**A search over crystals that contain aluminium for a chosen maximum zone-centre phonon frequency without LO shift**

The task is to find, among 11 crystals that contain aluminium, a crystal whose maximum zone-centre phonon frequency without LO shift is 370.13 cm⁻¹ to within 10.00 cm⁻¹. Each candidate is calculated in turn with PBE, using Quantum ESPRESSO. Below you find the mean atomic mass of each candidate, taken as known before the search starts.

| candidate | mean atomic mass (u) |
|---|---|
| Mn3Zn2Al (P4/mmm) | 53.8 |
| NbAlO4 (Cmmm) | 30.6 |
| GaAlN2 (P-4m2) | 31.2 |
| Al4SbAsP2 (R3m) | 45.8 |
| TiTaAl5Co (P4/mmm) | 52.8 |
| Al3SbAsP (P3m1) | 51.4 |
| AlGaPN (P3m1) | 35.4 |
| AlGa2As2P (Imm2) | 57.9 |
| Al3As2P (Imm2) | 43.6 |
| Al2CS (P3m1) | 24.5 |
| AlInO3 (P6_3/mmc) | 38.0 |

Among crystals that contain aluminium, earlier results show that the maximum zone-centre phonon frequency without LO shift is mostly lower when the mean atomic mass is higher, which gives us a sensible order in which to test the candidates. We begin the search with Al3As2P, obtaining a maximum zone-centre phonon frequency without LO shift of 408.16 cm⁻¹. Because the value is above the target, we look for a higher mean atomic mass and take Al4SbAsP2 (45.8 u). Its result is 422.44 cm⁻¹. Against our expectation, the result for Al4SbAsP2 moved away from the target, a reminder that the mean atomic mass is only a rough guide. The search continues. Since we are above the target, the next candidate should have a higher mean atomic mass. We choose Al3SbAsP, whose mean atomic mass is 51.4 u, and get 407.16 cm⁻¹. Too high. A crystal with a higher mean atomic mass should bring us closer, so we try Mn3Zn2Al with 53.8 u, which gives 306.17 cm⁻¹. From the last two results, a linear estimate gives a mean atomic mass of roughly 52.3 u. Among the candidates left, TiTaAl5Co is nearest with 52.8 u. The result is 365.66 cm⁻¹. The search among the crystals is complete, since this one meets the target of 370.13 cm⁻¹.